The question is at which pressure the lattice parameter a of CaZrO3 (cubic perovskite) reaches 4.0889 Å, within 0.0020 Å. We answer it with rSCAN calculations in VASP. The set of possible runs is limited to 0, 1.5, 3 and 6 GPa.

Starting at 0 GPa, the result is 4.1082 Å. The value so far is too high. We know that pressure usually shortens the lattice parameters, so the next setting should lie on the side that corrects this. That points to 1.5 GPa, which gives 4.0961 Å. If we draw a straight line through the last two runs, it reaches the target at about 2.4 GPa. The nearest setting we can use is 3 GPa, and that gives 4.0848 Å. The search ends without a match. Settings 1.5 GPa and 3 GPa are neighbours, and the target of 4.0889 Å lies between their results, but neither result is within the tolerance. The closer of the two is 3 GPa, at 4.0848 Å. Drawing a straight line between the two results, the target would be reached at about 2.5 GPa.

The table below gathers the runs we just walked through, listed in the order they were done.

```
pressure (GPa)   a (Å)
0               4.1082
1.5             4.0961
3               4.0848
```